The question addressed here was at which pressure the lattice parameter b of RbKBrF (Pmmm) would equal 4.86 Å to within 0.01 Å. It was answered with PET-OMAD-S calculations in UPET 0.3.1. The grid of settings comprised 0, 1, 2 and 3 GPa only.

A first calculation was made at 0 GPa and gave 4.93 Å.

The value obtained so far was too high. Since pressure usually shortens the lattice parameters, the next run used 1 GPa, which gave 4.90 Å.

A linear estimate from the last two runs placed the target near 2.3 GPa, so the next run was made at 2 GPa, the closest available setting. It gave 4.86 Å.

The value was within the tolerance, and the search was complete after three runs.